## A target quasiparticle mass enhancement among crystals of two elements

The search here runs through 8 crystals of two elements, looking for a quasiparticle mass enhancement of 1.496 within 0.020. Each candidate is calculated in turn with PBEsol+DMFT, using w2dynamics 1.1.5 on the bands of Quantum ESPRESSO 7.5. Structural relaxation was done beforehand, with r2SCAN+D3(BJ). The calculations assume a paramagnet at 600 K.

Previous calculations supply the maximum instantaneous d-shell moment for all of the candidates, collected here.

```
candidate  structure  max. instantaneous moment of a d shell (μB)
TiTe2       P6_3/mmc                                        1.524
NbTe2      CdI2 type                                        1.773
TiS2        P6_3/mmc                                        1.453
RuSe4           C2/m                                        1.365
TiS2            Pa-3                                        1.439
VSe2       CdI2 type                                        1.929
VS2         P6_3/mmc                                        1.806
TiSe2       P6_3/mmc                                        1.468
```

Earlier results for crystals of two elements show that those with a larger maximum instantaneous d-shell moment mostly have a larger quasiparticle mass enhancement as well, which helps guide the choice.

The first candidate is TiTe2, and its quasiparticle mass enhancement comes out as 1.126. Since the value is below the target, VSe2 follows, its maximum instantaneous d-shell moment of 1.929 μB being larger. It returns 1.617. A linear estimate aims at a maximum instantaneous d-shell moment of about 1.829 μB, and VS2, at 1.806 μB, is the nearest candidate remaining. It gives 1.499. That matches the target of 1.496, so this crystal is the one sought.